## Adjusting pressure to reach a target minimum direct gap in Ga2BP3 (Imm2)

This search looks for the pressure that brings the minimum direct gap of Ga2BP3 (Imm2) to 1.37 eV within 0.01 eV. All runs use r2SCAN in VASP 6.6.1. We can run the calculations at 0, 5, 10 and 20 GPa, and at no other settings.

The search begins at 0 GPa, which gives 1.44 eV.

Starting from an end setting gave a result that is too high. The search therefore proceeds in the one direction left open, to 5 GPa, where the result is 1.37 eV.

That is close enough to 1.37 eV, and the search stops after two runs.